## Density of Si6GeC5 (Cm) as a function of biaxial strain in the (001) plane

We want the biaxial strain in the (001) plane that brings the density of Si6GeC5 (Cm) to 3.35 g/cm³. A deviation of up to 0.01 g/cm³ is accepted. The runs use PBE, in GPAW. Calculations can be run at -1.2, 0, +1.2 and +2.4 %, and at no other setting.

At 0 %, the starting point, the value is 3.48 g/cm³. The current value is too high. It is known that stretching a crystal usually lowers its density. This points towards +1.2 %, which gives 3.42 g/cm³. On a straight line through the last two results, the target lies at about +2.6 %. At +2.4 %, the nearest available setting, we get 3.35 g/cm³. The target is met, so the search finishes.